**Search among crystals of three elements for a set band gap**

Target: a band gap of 1.15 eV, within 0.08 eV, for one of 10 crystals of three elements. Calculations are done one at a time with PBEsol in the unnamed plane-wave code. The table below gives the formation energy of the candidates as found in earlier calculations.

| candidate | structure | formation energy (eV/atom) |
|---|---|---|
| In5As4P | Imm2 | -0.20 |
| In7Au4Sn | P-43m | -0.24 |
| Zn3CdTe4 | P6_3mc | -0.39 |
| MgMnF6 | Fm-3m | -2.79 |
| Ta2Al3Rh | P6_3/mmc | -0.55 |
| MgZn2O3 | Imm2 | -1.86 |
| GaIn3Sb4 | Cm | -0.07 |
| MnCd3Te4 | P-43m | -0.26 |
| ZrW2N3 | I4/mmm | -0.59 |
| Mg2ZnO3 | P2_1/m | -2.30 |

Among crystals of three elements, a higher formation energy mostly goes with a smaller band gap, according to earlier results. The choice follows this. Beginning with In7Au4Sn gives 0.00 eV. To bring the value up, MgZn2O3 is chosen (formation energy -1.86 eV/atom, lower). Result: 1.41 eV. The result is above target. Next comes ZrW2N3, whose formation energy is higher at -0.59 eV/atom, and it gives 0.00 eV. Search ends without a match. From the results so far and the rule guiding the search, the wanted crystal should have a formation energy between -1.86 eV/atom and -0.59 eV/atom, but none of the untried candidates falls in that range. Closest result: MgZn2O3, with 1.41 eV. Total: three runs.